# Which of the magnesium vacancies has the wanted defect formation energy?

I searched 13 magnesium vacancies for one with a defect formation energy of 8.5 eV, allowing 0.3 eV either way. The defect formation energy of each candidate came from a separate PBEsol calculation in VASP 6.6.1. We already have the outward shift of the neighbours of each candidate from previous calculations. They are:

| candidate | crystal structure | defect | mean outward shift of neighbours (Å) |
|---|---|---|---|
| MgZnSe2 | P3m1 | Mg vacancy, cell of 35 atoms | -0.214 |
| MgZnGe2O6 | R3 | Mg vacancy, cell of 39 atoms | 0.072 |
| Mg2SiSnN4 | I-4 | Mg vacancy (site 2 of 2), cell of 31 atoms | 0.198 |
| Mg3Zn5O8 | P3m1 | Mg vacancy (site 2 of 3), cell of 47 atoms | 0.286 |
| Mg3Sb2 | P-3m1 | Mg vacancy (7-fold site), −1.5% biaxial strain in the (0001) plane, cell of 44 atoms | -0.154 |
| MgZnSi2O6 | R3 | Mg vacancy, cell of 39 atoms | 0.065 |
| KMgH3 | cubic perovskite | Mg vacancy, cell of 39 atoms | 0.128 |
| BaMg2 | P6_3/mmc | Mg vacancy (12-fold site), cell of 35 atoms | 0.013 |
| Mg3ZnSe4 | R-3m | Mg vacancy (site 1 of 2), cell of 31 atoms | 0.031 |
| Mg5ZnCdSe7 | Imm2 | Mg vacancy (site 3 of 5), cell of 27 atoms | 0.050 |
| Mg2Sn | antifluorite | Mg vacancy, cell of 23 atoms | -0.029 |
| Mg6ZnO7 | C2/m | Mg vacancy (site 2 of 3), cell of 41 atoms | 0.132 |
| Mg2SiGeN4 | I-4 | Mg vacancy (site 2 of 2), cell of 39 atoms | 0.136 |

Among magnesium vacancies, a larger outward shift of the neighbours has mostly gone with a higher defect formation energy in earlier results. I used that to guide the choice.

For the first run I took the Mg vacancy in Mg3Sb2, and the result is 1.5 eV.

The result is below the target. I therefore moved to a crystal with a larger outward shift of the neighbours, namely the Mg vacancy in Mg2SiSnN4 (0.198 Å), which gives 5.7 eV.

Since the value falls short, the next candidate is the Mg vacancy in Mg3Zn5O8, whose outward shift of the neighbours of 0.286 Å is larger. The result is 8.5 eV.

That is close enough to 8.5 eV, so the search stops with this crystal.